We want the biaxial strain in the (0001) plane at which the minimum direct gap of Bi3SbTe6 (R3m) reaches 0.64 eV, within 0.01 eV, and we find it with r2SCAN+D3(BJ) calculations in VASP. The settings we can actually compute are -1.5, -1, -0.5 and 0 %, and that is the full list.

We start at 0 % and get 0.56 eV. Starting at an end of the range, we get a value that is too low. That leaves one direction to search in. −0.5 % comes next and gives 0.60 eV. A straight line through our last two results says about −1.00 %. We pick −1 %, the setting nearest to it, and get 0.64 eV. We are within the tolerance now, so we can stop. In total it takes three runs.